Finding a target electron affinity among films that contain chlorine

We search among 10 films that contain chlorine for one whose electron affinity equals 3.274 eV to within 0.100 eV. Each candidate is calculated in turn, using PBE in SIESTA.

The table below lists, for each candidate, the mean nearest-neighbour distance obtained in earlier calculations.

| candidate | crystal structure | film | mean nearest-neighbour distance (Å) |
|---|---|---|---|
| Na2BrCl(10-10) | R-3m | 10.8 Å | 2.748 |
| SrCl2(110) | fluorite | 7.3 Å | 2.986 |
| CsCl(001) | rock salt | 14.2 Å | 3.483 |
| Na5Br4Cl(100) | I4/mmm | 4.2 Å | 2.789 |
| Li3Al3Cl2F10(110) | – | 9 Å, Cl at the surface | 1.796 |
| CsNaCl2(11-20) | R-3m | 11.1 Å | 2.936 |
| InAgCl2(001) | – | 9 Å, Ag at the surface | 2.690 |
| KClO3(100) | Pnma | 6.9 Å | 1.804 |
| Cd2PCl(11-20) | P3m1 | 6.4 Å | 2.527 |
| BaCl2(010) | Pnma | 9.4 Å | 3.064 |

Among films that contain chlorine, a larger mean nearest-neighbour distance has mostly gone together with a smaller electron affinity in earlier results, and the search uses this to decide which candidate to try.

We start with InAgCl2(001), for which the calculation gives 3.883 eV.

Because the last value is too high, the next candidate should have a larger mean nearest-neighbour distance. CsNaCl2(11-20), at 2.936 Å, is chosen and yields 0.825 eV.

A straight line through the last two results puts the target at a mean nearest-neighbour distance of about 2.739 Å. Of the candidates left, Na2BrCl(10-10) comes nearest, at 2.748 Å, and it gives 2.039 eV.

At this point the search comes to an end without finding the crystal it was after. Both the guiding rule and the earlier results indicate a mean nearest-neighbour distance between 2.690 Å and 2.748 Å, but among the candidates not yet tried there is none whose mean nearest-neighbour distance lies between these bounds. The closest of the computed values was that of InAgCl2(001), namely 3.883 eV.